Here it is shown how one of 11 crystals that contain thallium can be found with an elastic constant C13 within 2.0 GPa of 70.3 GPa. Each calculation is made with SevenNet-l3i5 in SevenNet and covers a single candidate.

The volume per atom of each candidate is known from earlier calculations and is listed in the following table.

```
candidate,volume per atom (Å³)
Cs4NbTlBr12 (R-3m),41.156
LaTa2TlO7 (P4/mmm),15.740
Ca6MgTl (R-3m),34.635
LiTlAg2 (I4/mmm),19.083
LiTlCo2 (P6_3/mmc),14.812
KTlCl2 (P-3m1),34.033
TlBiSeS (P4/mmm),27.601
AlTlSiO4 (P6_3),15.648
KTlBr2 (P-3m1),38.727
TlBiSeO (P4/mmm),23.619
LiTlFe2 (P6_3/mmc),15.092
```

From earlier results it is known that, for crystals that contain thallium, the elastic constant C13 is mostly lower when the volume per atom is larger. This rule, which is limited to crystals that contain thallium, is followed here.

The search is started with LaTa2TlO7. Its elastic constant C13 comes out as 49.5 GPa. The value is too low. The next candidate is therefore LiTlCo2, whose volume per atom of 14.812 Å³ is smaller, and 92.1 GPa is found for it. The result lies above the target. For this reason AlTlSiO4 is taken next, as its volume per atom is larger (15.648 Å³). A value of 40.8 GPa is obtained. The result lies below the target. For this reason LiTlFe2 is taken next, as its volume per atom is smaller (15.092 Å³). A value of 69.0 GPa is obtained. The crystal that was sought has thus been found.